To find which of 11 crystals that contain yttrium has an elastic constant C13 of 54.7 GPa within 5.0 GPa, we run PET-OMAD-S calculations in UPET, one candidate at a time. From earlier calculations, we have the following values of volume per atom for the candidates.

```
candidate    structure  volume per atom (Å³)
YZn5            P6/mmm                 16.23
CaLiY6           P-6m2                 30.63
NaYZnN2           I4mm                 14.88
YIn2BN4         I4/mmm                 12.08
Y2InN3          I4/mmm                 13.79
La2Y2Si3         P-6m2                 30.50
YScGaN3           P3m1                 11.57
YTaO4         I4_1/amd                 14.45
YScAl2Ga4N8      I-4m2                 12.25
LiYSe2            R-3m                 22.22
Y6ScAlN8          R-3m                 13.13
```

Earlier work on crystals that contain yttrium suggests a helpful rule for them: where the volume per atom is larger, the elastic constant C13 is mostly lower. This guides the choice. We begin with Y6ScAlN8, whose elastic constant C13 comes out as 96.0 GPa. Since the result is above the target, the next candidate should have a larger volume per atom. We pick LiYSe2 (22.22 Å³), which gives 21.6 GPa. A straight line through the last two results puts the target at a volume per atom of about 18.18 Å³. Of the remaining candidates, YZn5 (16.23 Å³) comes closest, and it gives 58.0 GPa. This crystal fits the target of 54.7 GPa, which ends the search.